**Finding a chosen maximum zone-centre phonon frequency without LO shift among crystals that contain sulfur**

Which of these 9 crystals that contain sulfur has a maximum zone-centre phonon frequency without LO shift of 426.78 cm⁻¹, within 5.00 cm⁻¹? The maximum zone-centre phonon frequency without LO shift is calculated with Stillinger-Weber in LAMMPS 22 Jul 2025, one candidate at a time. For each candidate, the bulk modulus is known from earlier calculations:

\begin{tabular}{lrr}
\hline
candidate & structure & bulk modulus (GPa) \\
\hline
ZnCdSeS & R3m & 67.7 \\
Cd4TeSeS2 & P3m1 & 53.1 \\
CdZnS2 & R3m & 79.2 \\
Hg4Te3S & Pmm2 & 47.3 \\
Hg4TeSeS2 & P3m1 & 54.6 \\
Hg3TeS2 & P3m1 & 55.8 \\
Zn4TeS3 & P3m1 & 107.0 \\
Hg5SeS4 & R3m & 64.8 \\
Zn7HgSe2S6 & Cm & 82.8 \\
\hline
\end{tabular}

Among crystals that contain sulfur, a higher bulk modulus has mostly gone with a higher maximum zone-centre phonon frequency without LO shift in earlier results. That is a useful guide for picking the next candidate.

The first candidate is Cd4TeSeS2, and its maximum zone-centre phonon frequency without LO shift comes out as 356.32 cm⁻¹. That is below the target. Next comes Zn7HgSe2S6, with a higher bulk modulus of 82.8 GPa, and it gives 460.04 cm⁻¹. A straight line through the last two results puts the target at a bulk modulus of about 73.3 GPa. Of the candidates left, ZnCdSeS comes nearest, at 67.7 GPa, and gives 424.98 cm⁻¹. So this is the crystal in question, and the search stops after three runs.